Target: a density of 6.40 g/cm³, within 0.40 g/cm³. Candidates: 14 crystals that contain copper. Each is calculated in turn with PBE+rVV10L in VASP 6.6.1. Candidates and their known mean atomic mass:

```
candidate    structure  mean atomic mass (u)
AlCu            P4/mmm                    45
GaCuO2          P4/mmm                    41
Cu3Sn             Pmmn                    77
Al4Cu           I4/mmm                    34
Cu3Au       Cu3Au type                    97
AlCu              R-3m                    45
Li2TiCu2S4       I-42m                    35
Ca2FeCuO4       P4/mmm                    33
Ti2AlCu           P3m1                    47
AlCu              Pmmn                    45
ScCu2           I4/mmm                    57
Li2TiCu2S4          Cm                    35
TaCu            P4/mmm                   122
InCu           WC type                    89
```

The choice follows a trend seen in earlier results for crystals that contain copper. There, a higher mean atomic mass mostly means a higher density.

Cu3Sn is calculated first. It gives 8.92 g/cm³. That is too high. So the next candidate has a lower mean atomic mass: ScCu2, with 57 u. It gives 6.31 g/cm³. That matches 6.40 g/cm³. Search done after two runs.